Which share of Zr replaced by Al gives ZrRu (CsCl type) the density we want?

For ZrRu (CsCl type), which share of Zr replaced by Al gives a density of 8.251 g/cm³, within 0.100 g/cm³? I find out by running PBEsol calculations in GPAW 26.7.0. Keep in mind that the calculations cover just 0, 33.3, 66.7 and 100 %. Values in between were not computed.

The first calculation is at 33.3 %. It gives 9.068 g/cm³. Too high, but from one point I do not know which way to move. A second run at 100 % gives 8.035 g/cm³. The runs at 33.3 % and 100 % lie on either side of the target. I pick 66.7 % between them and get 8.579 g/cm³. The search ends without a match. The target of 8.251 g/cm³ lies between the results for 66.7 % and 100 %, which are neighbours, yet both miss the tolerance. I report 100 % as the closest, with 8.035 g/cm³. Interpolating linearly between the two gives about 87 %.